I search for the biaxial strain in the (001) plane that brings the mean nearest-neighbour distance of V3Fe3Co2 (P-4m2) to 2.457 Å ± 0.001 Å, calculating with MACE-MPA-0 in MACE. I can run calculations only at the following settings: -0.5, 0, +0.5 and +1 %.

I start at +1 % and obtain 2.465 Å. The value so far is too high. Since stretching a crystal usually moves its atoms apart, I moved to 0 %, which gives 2.459 Å. From a straight line through the last two points, the target lies at roughly -0.33 %. I use -0.5 % and get 2.457 Å. That is within the tolerance, so the search ends here.